**Selecting by formation energy from a set of crystals that contain sodium**

We look for a crystal with a formation energy of -1.975 eV/atom, give or take 0.090 eV/atom, among 8 crystals that contain sodium. The calculations use r2SCAN in VASP 6.6.1 and are done for one candidate at a time.

The table below lists the mean nearest-neighbour distance for each candidate, taken from earlier calculations.

| candidate | structure | mean nearest-neighbour distance (Å) |
|---|---|---|
| Na2InPb | F-43m | 3.28 |
| Na2ZnSiO4 | Pc | 1.83 |
| NaLaGe2O6 | I-42m | 2.01 |
| NaCu4Sb2 | R-3m | 2.65 |
| Na2ScTlCl6 | P4/mmm | 2.73 |
| NaLi2As | Heusler | 2.76 |
| RbNaBeF4 | P6_3 | 1.83 |
| Na2LiScCl6 | Fm-3m | 2.67 |

Earlier calculations on crystals that contain sodium show that the formation energy mostly increases with the mean nearest-neighbour distance. This rule, which we apply only to crystals that contain sodium, guides the choice.

We start with Na2ZnSiO4. The calculation gives -2.382 eV/atom. Too low. We therefore choose NaCu4Sb2, whose mean nearest-neighbour distance is larger (2.65 Å), and find -0.131 eV/atom. Drawing a straight line through the last two points, we expect the target near a mean nearest-neighbour distance of 1.98 Å. The closest remaining candidate is NaLaGe2O6, at 2.01 Å, which yields -2.373 eV/atom. At this point the search stops without a match. From the results so far and the rule that guided the search, the crystal we want should have a mean nearest-neighbour distance between 2.01 Å and 2.65 Å, yet none of the untried candidates falls in that range. The closest result came from NaLaGe2O6, with -2.373 eV/atom.